### Finding a crystal with a wanted volume per atom among crystals of space group P6_3mc

The question is which of 9 crystals of space group P6_3mc has a volume per atom of 35.5 Å³, within 1.0 Å³. We calculate the volume per atom with AM05 in SIESTA 5.4.2, one candidate at a time. To guide the choice, the table gives the mean atomic mass of every candidate, which we already have.

| candidate | mean atomic mass (u) |
|---|---|
| MgCd2Te3 | 105 |
| ZnSnTe2 | 110 |
| LiGaGe | 50 |
| WMo3N4 | 66 |
| ZnPbTe2 | 132 |
| CuS | 48 |
| LuAuGe | 148 |
| SiC | 20 |
| SnC | 65 |

For crystals of space group P6_3mc, previous results suggest that the mean atomic mass and the volume per atom tend to rise together: a higher mean atomic mass mostly means a larger volume per atom. The search makes use of this. Our first calculation was for LiGaGe. Its volume per atom is 17.2 Å³. This falls short of the target. A candidate with a higher mean atomic mass is needed, and ZnPbTe2, with a mean atomic mass of 132 u, gives 36.9 Å³. The target lies lower, so we went to a crystal with a lower mean atomic mass: ZnSnTe2, at 110 u, which gives 36.3 Å³. That matches the target of 35.5 Å³ within the tolerance, and the search ends after three runs.